This report tracks a search: we vary the pressure for AlB3N4 (Imm2) until its effective electron mass reaches 0.516 mₑ within 0.009 mₑ, calculating with rev-vdW-DF2 in VASP. We restrict the search to 0, 1.5, 3 and 4.5 GPa, since the setup allows runs at these settings only.

We start at 0 GPa and get 0.652 mₑ.

At the outermost setting the first run gives a value that is too high. The remaining candidates all lie on one side, and the next run, with 3 GPa, gives 0.516 mₑ. This falls within the tolerance, which completes the search in two runs.